## Crystals that contain indium: looking for a given shear modulus

We are looking for a crystal among 17 crystals that contain indium whose shear modulus is 29.75 GPa, give or take 2.00 GPa. Each candidate is calculated separately with PET-OMAD-S in UPET. Here are the formation energies of the candidates, all from earlier calculations.

<table>
<tr><th>candidate</th><th>formation energy (eV/atom)</th></tr>
<tr><td>AlGaIn3As3P2 (Cm)</td><td>-0.27</td></tr>
<tr><td>V4InC3 (P6_3/mmc)</td><td>-0.52</td></tr>
<tr><td>Lu3InPt3Sn2 (Amm2)</td><td>-1.04</td></tr>
<tr><td>Ga2InBAs4 (Pm)</td><td>-0.06</td></tr>
<tr><td>TiInAu2 (Heusler)</td><td>-0.33</td></tr>
<tr><td>Sc5InN6 (Cm)</td><td>-1.61</td></tr>
<tr><td>In4Cu (Ccce)</td><td>0.02</td></tr>
<tr><td>AlGaIn3Sb5 (Pm)</td><td>-0.08</td></tr>
<tr><td>MgInAg2 (Heusler)</td><td>-0.18</td></tr>
<tr><td>Al2In3AsP2N2 (Pm)</td><td>-0.22</td></tr>
<tr><td>Al5InAs3P3 (Pm)</td><td>-0.43</td></tr>
<tr><td>InAg2IN2 (I-4m2)</td><td>0.52</td></tr>
<tr><td>GaIn3Bi2As2 (R3m)</td><td>-0.04</td></tr>
<tr><td>InTlN2 (Cm)</td><td>0.40</td></tr>
<tr><td>HfInAu (half-Heusler)</td><td>-0.43</td></tr>
<tr><td>AlGaIn2As4 (P3m1)</td><td>-0.26</td></tr>
<tr><td>GaInS3 (R3c)</td><td>-0.55</td></tr>
</table>

The choice is guided by what earlier results show for crystals that contain indium: where the formation energy is higher, the shear modulus is mostly lower.

The first candidate is MgInAg2, and its shear modulus comes out as 16.08 GPa.

To bring the result up, we choose HfInAu, whose formation energy of -0.43 eV/atom is lower. Its result is 56.40 GPa.

A linear estimate from the last two results points to a formation energy of roughly -0.26 eV/atom. The closest candidate left is AlGaIn2As4, at -0.26 eV/atom, which gives 28.95 GPa.

This crystal meets the target of 29.75 GPa within the tolerance, so we stop after three runs.